Crystals of three elements with a prescribed maximum zone-centre phonon frequency without LO shift

Among 13 crystals of three elements, we look for one with a maximum zone-centre phonon frequency without LO shift of 493.4 cm⁻¹, to within 30.0 cm⁻¹. Candidates are calculated one after another with PBEsol in VASP 6.6.1.

The mean atomic mass is already known for each candidate and is listed below.

```
candidate,mean atomic mass (u)
InAgSe2 (R-3m),95.16
AgAuBr2 (R3m),116.16
ZrHfO4 (Pnc2),55.62
Ag3PO4 (P-43n),52.32
CoPtO2 (R-3m),71.50
ScInS2 (R3m),55.97
Hf2Al3Pd (R-3m),90.72
KCdI3 (cubic perovskite),106.44
Ce2YO3 (P-3m1),69.52
Ge3SnTe4 (R3m),105.88
LiZnAl (P4mm),33.10
Be2SeS (I-42d),32.26
Nb6C5N (P-31m),52.62
```

In earlier results for crystals of three elements, the mean atomic mass and the maximum zone-centre phonon frequency without LO shift mostly move in opposite directions: a higher mean atomic mass, a lower maximum zone-centre phonon frequency without LO shift. This trend guides the search among the candidates. The first candidate is CoPtO2. Its maximum zone-centre phonon frequency without LO shift comes out at 711.4 cm⁻¹. Too high, so a higher mean atomic mass is chosen: InAgSe2, at 95.16 u. Result: 164.5 cm⁻¹. Fitting a straight line to the last two results gives a mean atomic mass of roughly 80.93 u. Of those left, Hf2Al3Pd (90.72 u) is nearest, and its value is 477.7 cm⁻¹. The tolerance is met, and the search ends with this crystal.